Search over biaxial strain in the (100) plane for a target strain normal to the plane in Ti3GeO8 (Cm)

Sought here is the biaxial strain in the (100) plane at which Ti3GeO8 (Cm) attains a strain normal to the plane of 2.32 %, within 0.40 %, as calculated with rigid-ion Morse in LAMMPS. For this search, the permitted settings are -3, -1.5, +1.5 and +3 % and no others.

A first run at +1.5 % results in -1.85 %.

So far the value is too low. Since a crystal that is stretched in a plane usually gets thinner across it, the next setting lies on the side that corrects this, and -1.5 % gives 2.24 %.

Since the result falls within the tolerance of the target, the search ends.